Which of 14 point defects in crystals that contain arsenic reaches a change in volume per atom of -2.2 %, within 0.1 %? To answer this, I computed the change in volume per atom of one candidate at a time with PBE in GPAW 26.7.0. The following table gives the previously calculated distance to the site's neighbours for each candidate.

```
candidate	crystal structure	defect	mean distance to neighbours (Å)
Al3GaSb2As2	Fmm2	Si-doped, cell of 32 atoms	2.55
Al2Ga3As5	R3m	Bi-doped, cell of 30 atoms	2.69
Ba2NaLiAs2	P-62m	Se-doped, cell of 36 atoms	3.37
ZrCuSiAs	P4/nmm	Hf-doped, cell of 32 atoms	2.79
Al3InAs4	P-43m	Si-doped, cell of 32 atoms	2.48
Ga3InAs4	R3m	Be-doped, cell of 32 atoms	2.34
Al2InAs3	P3m1	Sn-doped, −1% biaxial strain in the (0001) plane, cell of 24 atoms	2.67
In3AsP2	P3m1	Cd-doped, cell of 24 atoms	2.61
Ga3AlAs4	Amm2	Bi-doped, cell of 32 atoms	2.68
Al2In3As3P2	R3m	Ge-doped, cell of 30 atoms	2.48
TaNbAsP	Pc	12.5% Se	2.64
Nb4AsP3	C2	12.5% Hf	2.62
Li2Mg3As2S	P4/mmm	Sb-doped, cell of 32 atoms	2.91
CsCu4As3	P4/mmm	Si-doped, cell of 32 atoms	2.42
```

Earlier results for point defects in crystals that contain arsenic show that those with a larger distance to the site's neighbours mostly have a larger change in volume per atom. I used this trend to guide the choice of candidates. The search opened with TaNbAsP with 12.5% Se, which yielded 0.6 %. Since the result is above the target, the next candidate was Be-doped Ga3InAs4, with a smaller distance to the site's neighbours of 2.34 Å. This gave -2.2 %. The crystal thus meets the criterion, and the search was complete after two runs.